The aim of this search is to find the share of In replaced by Ga at which the mean nearest-neighbour distance of AlIn4As5 (Cm) reaches 2.5430 Å, within 0.0060 Å. Each setting is checked by a calculation with PET-OMat-S in UPET. No runs can be made between the listed settings, which are 0, 37.5, 62.5, 87.5 and 100 %.

The initial run is made at 62.5 % and returns 2.5147 Å.

As the result is too low and the direction of change is not yet known, the workflow tries 0 % next and obtains 2.6146 Å.

A linear estimate based on the last two runs gives about 45 %, and the run at the nearest available setting, 37.5 %, results in 2.5422 Å.

The value is close enough to the target, and the workflow ends the search at this point.